**Screening crystals that contain germanium for a crystal with a given formation energy**

Which of 12 crystals that contain germanium has a formation energy of −2.17 eV/atom, within 0.08 eV/atom? We calculate the formation energy one candidate at a time with PBE+U in VASP 6.6.1.

For each candidate, the volume per atom from earlier calculations is listed here.

\begin{tabular}{lr}
\hline
candidate & volume per atom (Å³) \\
\hline
SrNiGeO4 (Pnma) & 14.27 \\
LiGdGeO4 (Pnma) & 13.51 \\
Zn7FeGe4O16 (P-1) & 11.99 \\
Mn4GeO7 (P6\_3) & 12.12 \\
EuAu3Ge (P4/nmm) & 22.59 \\
EuDy3Pd4Ge4 (Pmmn) & 20.23 \\
Cr2Ag6GeF18 (P321) & 15.37 \\
EuPdGe2 (Immm) & 21.32 \\
Ca2MnGeO5 (Cm) & 14.06 \\
Gd2CoGe2 (C2/m) & 20.53 \\
CaVGeO5 (C2/c) & 12.35 \\
EuY4Si2Ge2 (Cmce) & 24.72 \\
\hline
\end{tabular}

Earlier results for crystals that contain germanium show that those with a larger volume per atom mostly have a higher formation energy. We use this to guide the choice.

First up is Ca2MnGeO5, which gives −2.68 eV/atom.

The result is below the target, which points to a crystal with a larger volume per atom. For Cr2Ag6GeF18, with a volume per atom of 15.37 Å³, the value obtained is −2.13 eV/atom.

The value is within the tolerance, so the search ends with this crystal after two runs.